The question is which of 8 crystals of space group Pnma that contain indium reaches a formation energy of −0.07 eV/atom, within 0.01 eV/atom. Each candidate is calculated in turn, with PBEsol in GPAW 26.7.0.

Earlier calculations give the volume per atom of each candidate. The table lists them.

```
candidate	volume per atom (Å³)
SrInSn	29.43
Ca2In	30.84
SrInGe	26.17
ZrIn	22.39
SrInPb	30.88
InSe	25.36
SrGaIn	25.80
HfIn	21.85
```

Earlier data on crystals of space group Pnma that contain indium: volume per atom and formation energy mostly move in opposite directions. So a larger volume per atom points to a lower formation energy. This guides the selection.

The first candidate, SrInGe, gives −0.50 eV/atom.

Below the target. Next candidate: HfIn, with a smaller volume per atom of 21.85 Å³. Result: −0.08 eV/atom.

The result is within the tolerance. This crystal is the answer. The search took two runs.